Which of 12 crystals of space group P1 has a band gap of 3.4 eV, within 0.1 eV? To find out, I calculated the band gap with r2SCAN in the unnamed plane-wave code for one candidate after another.

From earlier calculations I already have the volume per atom of every candidate. They are listed here:

```
candidate       volume per atom (Å³)
Zn4Cd8Te4Se3S5                  27.2
Ge3Se5O                         25.5
Al5Ga2InAs2P6                   21.7
AlGaIn4As4P2                    25.5
GeSn3Se2S6                      28.8
TiGe3N4O2                       14.6
PdPt3Te7Se                      23.9
YScSiGeO7                       12.6
Sc2AlGa4InO12                   11.4
In4As2PN                        24.1
Y5In3O12                        13.3
Ge3SnSe2S6                      26.4
```

In my earlier results for crystals of space group P1, those with a larger volume per atom mostly have a smaller band gap. I used this to guide the choice, but only within crystals of space group P1.

I calculated PdPt3Te7Se first. The result was 0.0 eV. The result was below the target, so the next run was Sc2AlGa4InO12, with its smaller volume per atom of 11.4 Å³. It gave 3.4 eV. With this result within the tolerance, the search is over after two runs, and this is the crystal I was after.